The target is a density of 5.49 g/cm³ for Ti4VCN4 (Immm), with a tolerance of 0.01 g/cm³. The setting varied is biaxial strain in the (001) plane, and each point is calculated with r2SCAN in VASP 6.6.1. The accessible settings are limited to -1.5, -1, -0.5 and 0 %.

A first calculation at 0 % returns 5.46 g/cm³. Because stretching a crystal usually lowers its density, a value that is too low points to −1 % as the next setting. That run gives 5.53 g/cm³. A linear estimate from the last two points gives about −0.43 %. The closest setting available, −0.5 %, gives 5.49 g/cm³. That matches the target of 5.49 g/cm³ within the tolerance, and the search stops here.